For NbAl3 (I4/mmm), the question is which biaxial strain in the (001) plane gives a mean nearest-neighbour distance of 2.765 Å, within 0.003 Å. Calculations with PBEsol, run in GPAW 26.7.0, are used to answer it. The runs were limited to 0, +0.75, +1.5 and +2.25 %, and any answer has to be chosen from among these settings.

At 0 %, the starting point, the result is 2.705 Å. The value so far is too low. Since stretching a crystal usually moves its atoms apart, the next setting to try is +1.5 %, which gives 2.746 Å. From the last two runs, a linear estimate places the target at roughly +2.20 %. The next run is at +2.25 %, the closest available setting, and yields 2.766 Å. That result is close enough to the target of 2.765 Å, and no further runs are needed.